The task was to identify, among 12 crystals that contain calcium, a crystal with an effective electron mass of 0.451 mₑ ± 0.020 mₑ. I calculated candidates one by one using PBE in SIESTA. The table below gives the band gap of each candidate, taken from earlier calculations.

\begin{tabular}{lr}
\hline
candidate & band gap (eV) \\
\hline
Ca2SbF (R-3m) & 0.92 \\
Sr2Ca2Sb2O (Imm2) & 0.97 \\
CaSc2CO2 (I4/mmm) & 0.65 \\
BaCaZr2O6 (P4/mmm) & 3.15 \\
CaTi2SnO6 (Fm-3m) & 1.48 \\
Na2Ca2SbAs (P4mm) & 0.89 \\
BaCaSeO (P4/mmm) & 1.60 \\
Sr2CaMoO6 (I4/m) & 2.18 \\
CaZr2PbO6 (P4mm) & 2.88 \\
CaSnO3 (cubic perovskite) & 0.83 \\
CaZn2CdO4 (Pm) & 1.00 \\
CaF2 (fluorite) & 7.18 \\
\hline
\end{tabular}

For crystals that contain calcium, earlier results show that a larger band gap mostly goes with a larger effective electron mass, and I choose the next candidate on that basis.

I began with CaSnO3, whose effective electron mass I calculated as 0.166 mₑ. The result is below the target. Next came CaZr2PbO6, with a larger band gap of 2.88 eV, which gave 0.498 mₑ. A straight line through the last two results puts the target at a band gap of about 2.59 eV. Of the remaining candidates, Sr2CaMoO6 comes nearest (2.18 eV), and it gave 0.990 mₑ. Against the rule of thumb, Sr2CaMoO6 moved away from the target. Since the band gap does not decide everything, I carried on. Since the value exceeds the target, I took Na2Ca2SbAs, whose band gap is smaller at 0.89 eV. The result was 0.455 mₑ. This crystal is the one I was looking for.